# Searching crystals that contain aluminium for a target elastic constant C33

We search 8 crystals that contain aluminium for an elastic constant C33 of 280.2 GPa, within 8.0 GPa, calculating one candidate at a time with SevenNet-l3i5 in SevenNet 0.13.0.

The table below collects the volume per atom of each candidate, as earlier calculations give it.

| candidate | volume per atom (Å³) |
|---|---|
| AlIn3Bi2P2 (R3m) | 31.173 |
| Sr2AlBiO6 (P4/mmm) | 13.466 |
| TiAlAs2 (P-4m2) | 24.325 |
| AlGa2Sb2As (P3m1) | 27.838 |
| ScAlCu2O4 (P-3m1) | 11.622 |
| Al2RuBiO6 (R3) | 10.674 |
| Lu2ScAlO6 (R3) | 11.857 |
| Mg3Al2O6 (R3m) | 10.771 |

For crystals that contain aluminium, earlier results tell us something useful: when the volume per atom is larger, the elastic constant C33 is mostly lower. So we let the volume per atom steer the search. First up is Sr2AlBiO6. It comes out at 238.8 GPa. That lands too low. We choose Mg3Al2O6, which has a smaller volume per atom of 10.771 Å³, and get 276.3 GPa. Here we find it: this is the crystal we are after.